A screen of crystals that contain arsenic for a chosen effective electron mass

Among 17 crystals that contain arsenic, we look for an effective electron mass of 0.272 mₑ, allowing a tolerance of 0.030 mₑ. The effective electron mass is computed with PBEsol in the unnamed plane-wave code, one candidate at a time.

For each candidate, the minimum direct gap from earlier calculations is given in the table below.

| candidate | minimum direct gap (eV) |
|---|---|
| Ba3B2As4 (P2_12_12_1) | 1.396 |
| Cs3As5O9 (P31m) | 3.192 |
| AlGa4As5 (R3m) | 0.591 |
| Ga2BSbAs2 (P3m1) | 0.704 |
| ScZnAsSe (R3m) | 1.668 |
| Ga4SbAsP2 (I-42m) | 0.548 |
| Cs4CdAsP (R3m) | 0.996 |
| Al3AuAs2Se2 (P-4m2) | 0.445 |
| AgHgAsO3 (Cc) | 1.689 |
| Al4GaAsP4 (R3m) | 1.755 |
| Ru3OsAs8 (C2/m) | 0.672 |
| La3Au3As4 (I-43d) | 0.834 |
| LiAl3As2Se2 (P-4m2) | 1.765 |
| La2BeAs2Te (P-6m2) | 1.428 |
| Ga4As3P (Amm2) | 0.697 |
| Al4Sb3As (P-43m) | 0.871 |
| Al7Sb6As (R3m) | 0.428 |

In crystals that contain arsenic, as earlier results show, those with a larger minimum direct gap mostly also have a larger effective electron mass. The search is directed accordingly. We start with Ga4SbAsP2, which gives 0.059 mₑ. Since the result is too low, the next candidate should have a larger minimum direct gap. We choose Al4Sb3As, with 0.871 eV, and obtain 0.170 mₑ. From the last two results, a linear estimate suggests a minimum direct gap of about 1.168 eV. We therefore calculate Cs4CdAsP, whose minimum direct gap of 0.996 eV is the closest left, and obtain 0.277 mₑ. No further crystals need to be examined, since this one meets the target within the tolerance.